HfO2 (rutile): finding the right share of O replaced by N for a target lattice parameter a

What share of O replaced by N puts the lattice parameter a of HfO2 (rutile) at 4.8455 Å? Within 0.0030 Å is good enough. We try settings one by one with PBEsol in the unnamed plane-wave code. Runs are possible at 0, 6.25, 12.5 and 25 %. That's the full list.

At 25 %, the result is 4.8917 Å. That's our starting point. The first run used the extreme setting. Its value came out too high. That leaves one direction. We try 12.5 % and get 4.8620 Å. Draw a straight line through the last two runs. It hits the target at about 5.6 %. The nearest setting we can use is 6.25 %. There we get 4.8461 Å. That is within the tolerance. We stop here.